Search among crystals of four elements for a target band gap

This search looks among 16 crystals of four elements for a band gap of 1.891 eV, within 0.100 eV, calculating one candidate at a time with r2SCAN in VASP 6.6.1. Before these calculations, all structures were relaxed with PBEsol.

For every candidate, the mean atomic mass is known in advance:

| candidate | structure | mean atomic mass (u) |
|---|---|---|
| LaYTi2S6 | Fm-3m | 51.59 |
| KHf2InSe6 | Amm2 | 98.47 |
| Na2ScAgF6 | Fm-3m | 31.28 |
| TaNb2WC4 | Pmm2 | 74.83 |
| ZrHf2GeO8 | P2/m | 54.07 |
| GdZnPO | R-3m | 67.40 |
| Zn6TeSe3S2 | P3m1 | 68.41 |
| GaInTeSe | P3m1 | 97.78 |
| KAl2TlH8 | Cmmm | 25.46 |
| LiTaNCl | P-6m2 | 59.34 |
| VPb2BiO6 | P4/mmm | 77.03 |
| YScHf2O7 | C2 | 54.80 |
| Zr2TiSiO8 | C2/m | 32.20 |
| ScAl2SbO6 | R3 | 31.67 |
| SmMn2AlAs | I4mm | 72.43 |
| Al6GaSb2As5 | R3m | 60.70 |

The choice is guided by earlier results for crystals of four elements: those with a higher mean atomic mass mostly have a smaller band gap. For the first candidate, Na2ScAgF6, the result is 2.341 eV. Zr2TiSiO8 follows, as its mean atomic mass of 32.20 u is higher and the last result was too high. The result is 1.934 eV. This is within the tolerance of the target, so this crystal is the one sought.